The pressure giving Si11Ge3 (Imm2) a lattice parameter a of 3.909 Å (within 0.004 Å) is sought. Each run uses SevenNet-l3i5 in SevenNet 0.13.0. Runs are available only at 0, 1.5, 3 and 6 GPa.

The first calculation, at 6 GPa, gives 3.828 Å. Because pressure usually shortens the lattice parameters, a value that is too low calls for a step toward 1.5 GPa. Run at 1.5 GPa: 3.885 Å. From a linear fit to the last two runs, target near −0.4 GPa. Closest setting 0 GPa gives 3.907 Å. Result 3.907 Å at 0 GPa, within tolerance. Search ends.